The question is at which biaxial strain in the (10-10) plane the mean nearest-neighbour distance of CuH (wurtzite) reaches 1.7385 Å, within 0.0005 Å. Calculations with CHGNet 0.3.0 in the chgnet package answer it. The permitted settings are -2, -1, 0, +1 and +2 %. Runs at other settings are not possible.

The search starts at 0 %. The value there is 1.7333 Å. The result up to now is too low. The relevant fact is that stretching a crystal usually moves its atoms apart. This points toward +2 %. At +2 % the value is 1.7382 Å. The result at +2 % is 1.7382 Å. This satisfies the target of 1.7385 Å. The search took two runs.